**Search over biaxial strain in the (111) plane for a target in-plane stress in MgZnAl4O8 (F-43m)**

Goal: an in-plane stress of 7.7 GPa (within 0.8 GPa) for MgZnAl4O8 (F-43m), reached by changing the biaxial strain in the (111) plane. Calculations were done with SevenNet-l3i5 in SevenNet. The possible settings were -2, -1, +1 and +2 %, and runs were restricted to these.

The search began at −2 %. The result was −8.8 GPa. Because more stretching needs more tensile stress and the last result was too low, the next setting followed directly: +1 %. Its run gave 3.9 GPa. A straight line through the last two runs reached the target at about +1.9 %. The nearest available setting was +2 %, which gave 7.6 GPa. That result met the target of 7.7 GPa, and no further runs were made.

Below, the runs described so far are listed in the order they were carried out.

| strain (%) | in-plane stress (GPa) |
|---|---|
| −2 | −8.8 |
| 1 | 3.9 |
| 2 | 7.6 |